Calculations with LDA in SIESTA are used to search 14 crystals that contain antimony for one with an elastic constant C11 of 103.6 GPa, within 10.0 GPa. Only one candidate is calculated at a time.

Earlier calculations provide the volume per atom for every candidate, as given in the following table.

| candidate | volume per atom (Å³) |
|---|---|
| GaPb2SbO6 (P4/mmm) | 12.4 |
| InSb2BrO4 (P4/mmm) | 15.3 |
| BiSbTe3 (R3m) | 31.9 |
| GaInSb2 (P3m1) | 31.0 |
| Mg3Sb2 (P-3m1) | 25.4 |
| In4Sb3P (P-43m) | 31.5 |
| AlIn2Sb2P (I-4m2) | 29.1 |
| NbFeSb (half-Heusler) | 16.9 |
| Na6BiSb (P-6m2) | 28.1 |
| BiSbS3 (R3m) | 23.8 |
| GeSb2O6 (P-31m) | 13.0 |
| Sn2SbBr (P-6m2) | 30.3 |
| AlSbP2 (R3m) | 24.8 |
| ScGaSb2 (P3m1) | 31.1 |

Earlier results for crystals that contain antimony show that those with a larger volume per atom mostly have a lower elastic constant C11. This is used to guide the choice of the next candidate. A first calculation is made for BiSbTe3, giving 88.7 GPa. The value lies below the target. A candidate with a smaller volume per atom is therefore needed, and GaInSb2, with 31.0 Å³, is calculated, giving 84.9 GPa. The rule of thumb is not followed by GaInSb2, whose result lies further from the target. Factors other than the volume per atom must therefore play a part, and the search is continued. Since the result falls short of the target, the next candidate should have a smaller volume per atom. AlIn2Sb2P is chosen (29.1 Å³), and 100.0 GPa is obtained. This result is within the tolerance of the target, so the search among the crystals is complete.